## Looking for the right formation energy among crystals that contain titanium

Among 11 crystals that contain titanium, the aim is one with a formation energy of -0.71 eV/atom, give or take 0.09 eV/atom. The formation energy is calculated with LDA in SIESTA 5.4.2 for one candidate after another. As a starting point, here is the mean nearest-neighbour distance of each candidate from earlier calculations.

| candidate | structure | mean nearest-neighbour distance (Å) |
|---|---|---|
| ZrHfTiTe6 | R3 | 2.788 |
| TiTa2Nb2MoN6 | P-6 | 2.046 |
| HfTi3Si4 | Pm | 2.476 |
| TiReTe2S2 | P-6m2 | 2.571 |
| Hf3TiN4 | R-3m | 2.193 |
| TiBiO3 | R3m | 2.096 |
| TiAlCoCu | Pmm2 | 2.377 |
| Hf2TiWC4 | C2/m | 2.186 |
| TiVW | Imma | 2.654 |
| TiWCN | R3m | 2.106 |
| Sr2TiPbO6 | P4/mmm | 2.124 |

For crystals that contain titanium, earlier calculations suggest that the formation energy is mostly higher when the mean nearest-neighbour distance is larger. The choice of candidates follows that trend.

The first candidate is TiBiO3, and its formation energy comes out as -2.45 eV/atom. Since the value is below the target, TiReTe2S2 follows, its mean nearest-neighbour distance of 2.571 Å being larger. It returns -0.61 eV/atom. The last two points suggest, along a straight line, a mean nearest-neighbour distance near 2.545 Å. Among those left, HfTi3Si4 is closest at 2.476 Å, and its result is -0.87 eV/atom. After three runs, the search ends without a match. Judging by the results so far and the rule that steered the search, the crystal being sought should have a mean nearest-neighbour distance between 2.476 Å and 2.571 Å, yet none of the untried candidates falls in that range. The nearest result came from TiReTe2S2, at -0.61 eV/atom.